### Finding the biaxial strain in the (0001) plane that gives Zr6GaSn (P-6m2) a chosen mean nearest-neighbour distance

We want the biaxial strain in the (0001) plane at which Zr6GaSn (P-6m2) has a mean nearest-neighbour distance of 3.049 Å, within 0.004 Å. To find it, runs are made with PBE in GPAW. The choice of settings is limited to -3, -2, -1 and 0 %, and no further values can be calculated.

Starting at 0 %, we obtain 3.075 Å.
So far the result is too high. Given that stretching a crystal usually moves its atoms apart, the setting on the side indicated is -1 %, and it yields 3.047 Å.
The value lies inside the tolerance, so the search finishes with two runs.
An interpolation between the runs puts the point of exactly 3.049 Å at roughly -0.93 %.